### Finding the thickness of a film with (110) faces at which Cu (fcc) reaches a set mean nearest-neighbour distance

The task is to find the thickness of a film with (110) faces at which Cu (fcc) has a mean nearest-neighbour distance of 2.4971 Å, to within 0.0030 Å. I use PBEsol in GPAW 26.7.0 for the runs. Runs are possible at 3.8, 8.8, 13.9 and 18.9 Å, and at no settings outside this list.

I start at 8.8 Å, which gives 2.4677 Å. This is too low. To learn which way to move, I run a second point at 13.9 Å, which gives 2.4879 Å. Still short of the target, I go further in the same direction, to 18.9 Å, which gives 2.4983 Å. With 2.4983 Å at 18.9 Å, the target of 2.4971 Å is reached within tolerance after three runs.